The question here is which of 8 films that contain oxygen has an ionisation energy of 6.08 eV, within 0.06 eV. We calculate the ionisation energy for one candidate at a time, using PBE in VASP.

The table below gives the band gap for each candidate, taken from earlier calculations.

```
candidate        crystal structure    film  band gap (eV)
La2WO6(11-20)                  R-3  12.8 Å          3.043
AlGaO3(100)                   C2/m  11.8 Å          2.957
La2S2O(010)                   Pnma   4.1 Å          2.743
ZnCdO2(010)                 Pmc2_1   6.1 Å          0.950
SiGeO4(110)                 C222_1  10.1 Å          3.797
AlInCdO4(11-20)                R3m   5.0 Å          0.871
ScGaO3(100)                   C2/m   6.3 Å          3.528
MgZnO2(010)                   C2/m   7.6 Å          0.770
```

Earlier results for films that contain oxygen show that those with a larger band gap mostly also have a higher ionisation energy. We used this to guide the choice of candidates. For La2S2O(010), the first candidate, the calculated ionisation energy is 5.24 eV. Since the value is too low, the next choice is SiGeO4(110), with a larger band gap of 3.797 eV. Its result is 8.36 eV. A linear estimate from the last two results gives a band gap of about 3.027 eV. The closest remaining candidate is La2WO6(11-20), at 3.043 eV. It gives 5.80 eV. The result is below the target. We therefore pick ScGaO3(100), whose band gap is larger at 3.528 eV, and obtain 6.62 eV. It is worth recording how this search ended. The runs completed so far, read alongside the search rule, indicate that the crystal we are looking for should have a band gap between 3.043 eV and 3.528 eV. None of the remaining candidates lies in that window, so the search closes without a result. Of the crystals computed, La2WO6(11-20) came closest, with 5.80 eV.